Calculations with PBE in SIESTA are used to find out which pressure brings the lattice parameter a of WSi2 (I4/mmm) to 3.2127 Å, to within 0.0040 Å. It should be kept in mind that runs are possible only at 0, 4, 8, 12 and 16 GPa.

The value at 0 GPa, the first setting tried, is 3.2359 Å. Because pressure usually shortens the lattice parameters, and the value at this point is too high, it makes sense to move to 4 GPa. This run gave 3.2155 Å. With this value inside the tolerance, the search is finished.